This search varies the biaxial strain in the (11-20) plane for YAl3Ga2N6 (P3m1). The target band gap is 1.731 eV, within 0.020 eV. Each run is a calculation with PBE in VASP. Calculations can be done at 0, +1, +2 and +3 % and at no other setting.

The first run, at 0 %, gives 2.087 eV. The value from the first run is too high. That run used an extreme setting, so only one direction is left. We take +1 % next. The result is 2.068 eV.

The last step went the right way, but not far enough. The next run is at +3 %. It gives 1.738 eV. This lies within the tolerance. The search is complete after three runs.

All runs described above are given below, in order.

| strain (%) | band gap (eV) |
|---|---|
| 0 | 2.087 |
| 1 | 2.068 |
| 3 | 1.738 |